### Finding the share of Cl replaced by Br at which NaCl (rock salt) reaches a given Debye temperature

The Debye temperature of NaCl (rock salt) should reach 217 K, within 5 K. The share of Cl replaced by Br needed for this is found from PBEsol calculations in VASP. Calculations are available only at the following settings: 0, 25, 50, 75 and 100 %.

At 0 %, the first run yields 314 K. A value that is too high at an extreme setting leaves one direction open. The search moves to 25 %, which gives 280 K.

The last two runs, joined by a straight line, meet the target at about 71 %. The run at 75 %, the nearest available, gives 233 K. A linear estimate from the last two runs points to about 92 %. The closest setting available is 100 %, which gives 218 K. With this value inside the tolerance, the search is complete after four runs.

The runs described above are listed below in the order in which they were made.

```
share replaced (%)  elastic Debye temperature (K)
0                                             314
25                                            280
75                                            233
100                                           218
```